The task is to find the number of layers that gives GeSe (Pnma) a band gap of 1.62 eV, to within 0.02 eV. The band gap is calculated with HSE06@PBE in GPAW 26.7.0. The structures used here come from an earlier relaxation with rev-vdW-DF2. The available runs are limited to 1, 2, 3 and 4 layers.

The first run, at 3 layers, gives 1.39 eV.

This is too low. One run does not show which way to go, so a second run follows at 1 layer. It gives 1.61 eV. This lies within the tolerance. The search ends here.